Using PBEsol as run in GPAW, calculations are performed for GaAlAs2 (P-4m2) at several values of the biaxial strain in the (110) plane until its density lies within 0.008 g/cm³ of 4.510 g/cm³. Runs can be carried out only at -1.2, 0, +1.2 and +2.4 %, so the answer has to be found among these settings.

The initial run is made at 0 % and gives 4.450 g/cm³.

So far the value is too low. Since stretching a crystal usually lowers its density, the next setting should lie on the side that corrects this, and −1.2 % was chosen. It gave 4.507 g/cm³. With this result the target of 4.510 g/cm³ is met within the tolerance, and the search ends.